We want to find, among 10 crystals that contain arsenic, one whose estimated Vickers hardness is 4.67 GPa to within 0.09 GPa. Each candidate is calculated in turn with PET-OMAD-S in UPET 0.3.1. For each candidate, the bulk modulus is known from earlier work, and the table below summarises it.

| candidate | structure | bulk modulus (GPa) |
|---|---|---|
| Al2BAsP2 | Imm2 | 94.43 |
| In4SbAsP2 | I-42m | 53.63 |
| AlGaIn8As4P6 | P1 | 62.03 |
| AlIn3As3P | Pm | 59.59 |
| In3BSb2As2 | Amm2 | 53.64 |
| Al4AsP3 | Pm | 70.72 |
| Al4As3P | Pmm2 | 70.80 |
| AlIn4As4P | Cm | 58.17 |
| Al4AsP3 | R3m | 78.96 |
| Ga5SbAsP3 | R3m | 67.33 |

Since earlier results for crystals that contain arsenic show that those with a higher bulk modulus mostly have a higher estimated Vickers hardness, we let the bulk modulus guide which candidate comes next.

The first candidate is AlIn4As4P, and its estimated Vickers hardness comes out as 4.08 GPa. Below target. The next choice is AlGaIn8As4P6, with a higher bulk modulus of 62.03 GPa. Its result is 4.46 GPa. The linear estimate from the last two results is a bulk modulus of about 64.16 GPa, so we take Ga5SbAsP3, whose bulk modulus of 67.33 GPa is nearest among those left. It gives 5.50 GPa. The search ends here without a match. Going by the results so far and the rule that guided the search, the crystal we are after should have a bulk modulus between 62.03 GPa and 67.33 GPa, but none of the candidates we have not yet tried falls in that range. The closest result came from AlGaIn8As4P6, at 4.46 GPa.